This memo tracks a search on Nb3Sb2 (R-3m). The pressure is varied until the lattice parameter a is 5.8510 Å within 0.0020 Å. All runs use r2SCAN in the unnamed plane-wave code. Runs are possible at 0, 1, 2 and 4 GPa only.

Start at 2 GPa. Result: 5.8244 Å. The value so far is too low. Since pressure usually shortens the lattice parameters, the next setting is 1 GPa. It gives 5.8369 Å. By a straight line through the last two results, the target lies at about -0.1 GPa. Closest setting: 0 GPa. It gives 5.8497 Å. This falls within the tolerance, and the search is done.

Table of all runs, in the order performed:

```
pressure (GPa)   a (Å)
2               5.8244
1               5.8369
0               5.8497
```